**Which of the crystals that contain tantalum reaches a target effective hole mass**

Calculations with PBEsol, run in VASP, are made one candidate at a time to find which of 9 crystals that contain tantalum reaches an effective hole mass of 1.852 mₑ, within 0.060 mₑ.

The table lists the band gap of each candidate, taken from earlier calculations.

```
candidate,structure,band gap (eV)
YTaO4,P2_1/c,2.73
TaCu3As2I2,Cc,0.43
MgTaNbO6,P4_2nm,2.50
NaLiTaNbS6,R3,0.76
ScTaPb2O6,C2/m,2.25
TaMn2AlO6,Fm-3m,1.07
TaInPt,half-Heusler,1.01
LuYTaNbO8,P2,3.54
TaCu3As2I2,Cmm2,0.42
```

Among crystals that contain tantalum, a larger band gap mostly goes with a larger effective hole mass, according to earlier results. The search uses this to choose the next candidate. For TaCu3As2I2 (Cmm2), the first candidate, the calculated effective hole mass is 0.419 mₑ. This is too low, so a crystal with a larger band gap is tried next: ScTaPb2O6, whose band gap is 2.25 eV. It gives 0.704 mₑ. To bring the value up, the search moves to a larger band gap. With 2.73 eV, YTaO4 is chosen, and it gives 3.413 mₑ. A linear estimate based on the last two results points to a band gap of about 2.45 eV, and MgTaNbO6, the nearest remaining candidate at 2.50 eV, yields 1.969 mₑ. No match was found. The expected band gap lies between 2.25 eV and 2.50 eV, based on the results collected and on the rule that steered the search. None of the candidates not yet tried falls inside this interval. The one that came closest was MgTaNbO6, with 1.969 mₑ.